We determine the biaxial strain in the (001) plane at which the volume per atom of TiAl6W (P4/mmm) reaches 15.07 Å³ within 0.03 Å³, using PW91 calculations in GPAW 26.7.0. Within this study, simulations are restricted to -2.4, -1.6, -0.8 and 0 %.

We start at 0 % and obtain 15.46 Å³.
Because stretching a crystal usually gives it more volume, a result that is too high points to -0.8 % as the next setting. This run gives 15.26 Å³.
The linear estimate from the last two runs is about -1.56 %. At -1.6 %, nearest to it, the result is 15.07 Å³.
Agreement with the target of 15.07 Å³ is within the tolerance, which concludes the search after three runs.